Target: a volume per atom of 12.433 Å³, within 0.400 Å³. Candidates: 11 crystals of space group I4_1/amd. Method: PBEsol in the unnamed code, one candidate at a time.

The mean atomic mass is already known for each candidate:

```
candidate  mean atomic mass (u)
ZrO2                       41.1
HfO2                       70.2
HfCdN2                     79.7
NiAg                       83.3
NbIn                      103.9
NbAl                       59.9
Ti2N                       36.6
BaO2                       56.4
ZnCr2O4                    33.3
TiO2                       26.6
GaCuTe2                    97.1
```

Among crystals of space group I4_1/amd, a higher mean atomic mass mostly goes with a larger volume per atom. Earlier results show this, and the search uses it. Candidate 1 is NiAg, with a result of 13.467 Å³. The result is above the target. Next is HfCdN2, whose mean atomic mass is lower, at 79.7 u. It gives 12.529 Å³. The search is complete. This is the crystal it was looking for.